# Screening of single layers for a set electron affinity

This search looks among 13 single layers for an electron affinity of 5.23 eV, within 0.06 eV, calculating one candidate at a time with LDA in VASP.

Earlier calculations give the band gap for each candidate, as listed below.

```
candidate  band gap (eV)
Ge4SeS3            1.054
BAs                0.717
Cd2Br3Cl           3.311
Sb2TeS2            0.622
Hf3Se5S            0.381
NbReSe4            1.318
Sb4Te3S3           0.582
ZrHfN2Cl2          2.077
B3PN2              1.935
Mo2TeSe2S          1.533
Mo2TeSe3           1.478
ZnCl2              4.596
NbSeI2             0.559
```

Among single layers, a larger band gap has mostly gone with a smaller electron affinity in earlier results. The search uses this as a guide. Starting with Mo2TeSe2S, the electron affinity comes out as 3.95 eV. Hf3Se5S follows, as its band gap of 0.381 eV is smaller and the last result was too low. The result is 5.27 eV. Here the result falls within the tolerance, identifying this crystal as the one looked for.